Among 8 films that contain tellurium, one with an ionisation energy of 5.43 eV, within 0.03 eV, is sought. Calculations use PBEsol in SIESTA 5.4.2, one candidate per run. Geometries come from an earlier relaxation with r2SCAN.

For each candidate, the band gap is available from earlier calculations. The values are as follows.

| candidate | crystal structure | film | band gap (eV) |
|---|---|---|---|
| Cd4Te2SeS(11-20) | R3m | 11.0 Å | 1.29 |
| Zn5TeSeS3(010) | Imm2 | 3.9 Å | 2.23 |
| Cu2SiTe3(100) | Imm2 | 4.2 Å | 0.87 |
| Sn3TeSeS(11-20) | P3m1 | 4.2 Å | 1.13 |
| HgCdTe2(110) | Pmc2_1 | 8.0 Å | 1.22 |
| Zn4HgTe5(11-20) | R3m | 4.4 Å | 2.34 |
| ZnHg2Te3(010) | Imm2 | 6.7 Å | 1.41 |
| Zn2CdHg2Te5(010) | Imm2 | 8.9 Å | 1.22 |

Among films that contain tellurium, a larger band gap has mostly gone with a higher ionisation energy in earlier results. The search uses this to choose candidates. The search starts with Cu2SiTe3(100): ionisation energy is 4.66 eV. To raise the value, Zn5TeSeS3(010) (band gap 2.23 eV, so larger) is tried: 5.24 eV. Zn4HgTe5(11-20) follows, chosen for its larger band gap of 2.34 eV. Result: 5.42 eV. The target is met within the tolerance, and this crystal ends the search.